Searching crystals that contain tin for a given band gap

Which of 13 crystals that contain tin has a band gap of 2.415 eV, within 0.200 eV? Candidates are calculated one by one with DD-RSH-CAM in VASP 6.6.1. The crystal structures were relaxed beforehand with HSE06.

For all candidates, the mean atomic mass is available beforehand:

| candidate | structure | mean atomic mass (u) |
|---|---|---|
| SnS2 | Fd-3m | 60.94 |
| SnO2 | P6_322 | 50.24 |
| SnS2 | I-42d | 60.94 |
| SnSe2 | I-42d | 92.22 |
| Sr2SnO4 | I4/mmm | 51.14 |
| SiSn3O8 | P3 | 42.68 |
| SnO2 | I-42d | 50.24 |
| SnPb3O4 | I4mm | 100.54 |
| Mg2GeSnO6 | C2/m | 33.59 |
| Ba2ZrSnO6 | Fm-3m | 58.06 |
| Ca2SnO4 | I4/mmm | 37.55 |
| Si3SnO8 | P3 | 27.58 |
| SnSeS | I2_12_12_1 | 76.58 |

Among crystals that contain tin, those with a higher mean atomic mass mostly have a smaller band gap, according to earlier results. The choice follows that.

A first run on Mg2GeSnO6 returns a band gap of 5.697 eV. Above target, so SnS2 (Fd-3m) is chosen for its higher mean atomic mass of 60.94 u. It yields 2.536 eV. That matches 2.415 eV within the tolerance, so this is the crystal.